Exercise: matching a maximum zone-centre phonon frequency without LO shift within a set of crystals of space group Pm

Problem: which of 12 crystals of space group Pm has a maximum zone-centre phonon frequency without LO shift of 729.7 cm⁻¹, within 30.0 cm⁻¹? The maximum zone-centre phonon frequency without LO shift is calculated for one candidate at a time with PET-MAD-S 1.6 in UPET 0.3.1. We start from the mean atomic mass, which is known for all candidates:

| candidate | mean atomic mass (u) |
|---|---|
| AlIn5As4P2 | 80 |
| Zr3TiPt4Si4 | 101 |
| Ti3NbSi4 | 44 |
| Ge5SnN8 | 42 |
| In3Ag3PbSb | 125 |
| Lu4AlGaIn4N10 | 70 |
| Si2Ge3SnN8 | 36 |
| TaSbO5 | 55 |
| NbV2CN2 | 39 |
| Ga6Sb3AsP2 | 77 |
| NbMo3C2N2 | 54 |
| Sn2CN4 | 44 |

Here we rely on earlier results for crystals of space group Pm, in which a higher mean atomic mass mostly goes together with a lower maximum zone-centre phonon frequency without LO shift.

We begin with Ga6Sb3AsP2 and obtain 335.1 cm⁻¹.

Too low, then. Next is Ti3NbSi4, whose mean atomic mass of 44 u is lower, and it yields 455.7 cm⁻¹.

To bring the value up, the next candidate has a lower mean atomic mass: Si2Ge3SnN8 (36 u). It returns 1001.7 cm⁻¹.

The last two results, joined by a straight line, point to a mean atomic mass of about 40 u. Nearest among those left is NbV2CN2 (39 u), which yields 712.4 cm⁻¹.

That result matches the target of 729.7 cm⁻¹, and the search stops after four runs.